The aim here is to find the strain along [1-100] under uniaxial stress at which GaIn3Se4 (P3m1) has a minimum direct gap of 0.35 eV to within 0.01 eV. We address this with PBE+D3(BJ) in VASP 6.6.1. Runs are available at -1.5, -1, -0.5 and 0 % and at no other settings.

Our first calculation was done at 0 %. It yields 0.32 eV. Because the first run was already at a limit of the range and came out too low, the remaining choices all fall on one side. -0.5 % was next in line and produced 0.35 eV. That result lies within the tolerance, and no further runs were needed. The search took two runs in total.